We used Quantum ESPRESSO 7.5 with WC to work out which biaxial strain in the (001) plane gave ScAlN2 (P4/mmm) a volume per atom of 10.26 Å³, allowing 0.03 Å³ either way. Only the settings -2, -1, 0, +1 and +2 % are admissible for the calculations.

At 0 %, the starting point, the calculation gave 9.97 Å³. Since stretching a crystal usually gives it more volume, and our value was too low, we went to +1 % next. It came out at 10.10 Å³. The linear estimate from the last two runs put the target at about +2.2 %, so we went to +2 %, the nearest available setting. That gave 10.24 Å³. That was within the tolerance, so we stopped there.